### Screening crystals that contain potassium for a specified electronic permittivity

With PBEsol in VASP, 13 crystals that contain potassium are calculated one at a time until an electronic permittivity within 0.10 of 3.16 is found.

Values of band gap from earlier calculations are given for all candidates in the table below.

| candidate | structure | band gap (eV) |
|---|---|---|
| KLaZr2O6 | Fm-3m | 2.6 |
| KMgHBr2 | Pmmm | 3.9 |
| K4H3F | Pm-3m | 3.3 |
| KNaPdH4 | I-4m2 | 2.3 |
| K2BrCl | C2/m | 4.5 |
| K2GeF6 | P-3m1 | 6.0 |
| KLiTe | P4/nmm | 2.5 |
| K4HF3 | Pm-3m | 4.1 |
| Cs3KH4 | Pm-3m | 1.3 |
| RbKTc2O8 | I-4 | 3.5 |
| KLiTaNbO6 | F-43m | 1.8 |
| KClO4 | P4_2/nmc | 5.5 |
| CsKPdF6 | F-43m | 2.3 |

Within crystals that contain potassium, the band gap and the electronic permittivity have so far tended to move in opposite directions, those with a larger band gap mostly having a lower electronic permittivity. This informs the selection.

CsKPdF6 is calculated first, giving an electronic permittivity of 2.34. Too low. Moving to a smaller band gap, the search takes Cs3KH4, whose band gap is 1.3 eV, and obtains 3.20. This crystal is therefore the one sought, and no further candidates are examined.